The aim is to find, among 15 crystals that contain tantalum, a crystal whose formation energy is −2.50 eV/atom to within 0.10 eV/atom. Candidates were calculated one after another using PBE in the unnamed code. The following table lists the mean nearest-neighbour distance of each candidate, taken from earlier calculations.

```
candidate,mean nearest-neighbour distance (Å)
LiTaO3 (R-3c),1.99
Ta3Al2W3C4 (P-3m1),2.27
Ba2TaAlO6 (Fm-3m),2.16
TaNbSbAsO10 (Amm2),1.83
Ta3SiGe4 (P-43m),2.48
YTaO4 (P2/c),1.99
TaWS8 (P422),2.31
TiTaN (P4/nmm),2.22
TaNbN2 (P3m1),1.98
Ca2ScTaO6 (P4/mmm),2.12
Ta2NbPO10 (Pm),1.78
Zr2Ta3N5 (R-3m),2.22
HfTa3O8 (P4/mmm),2.16
KLa2TaO6 (P4mm),2.20
TaNb4P5 (R-3m),2.51
```

The selection is guided by earlier results for crystals that contain tantalum: in these, a larger mean nearest-neighbour distance mostly goes with a higher formation energy. For Ta3Al2W3C4, the first candidate, the calculated formation energy is −0.27 eV/atom. The value lies above the target. TaNbN2, whose mean nearest-neighbour distance is smaller at 1.98 Å, is therefore calculated next and gives −0.75 eV/atom. To lower the result, a candidate with a smaller mean nearest-neighbour distance is needed. Ta2NbPO10, at 1.78 Å, gives −2.40 eV/atom. With −2.40 eV/atom, Ta2NbPO10 reaches the target of −2.50 eV/atom after three runs.